### Search over biaxial strain in the (0001) plane for the volume per atom of MgAg (R-3m)

Search over biaxial strain in the (0001) plane for MgAg (R-3m). Target volume per atom: 16.682 Å³ ± 0.050 Å³. Method LDA, program SIESTA. The grid of settings is fixed at -4.5, -3, -1.5 and 0 %, so every run has to use one of these.

At 0 % the result is 17.387 Å³.

As stretching a crystal usually gives it more volume, a value that is too high calls for a step toward -3 %. That run gives 16.651 Å³. That meets the target of 16.682 Å³ within tolerance. Search closed after two runs.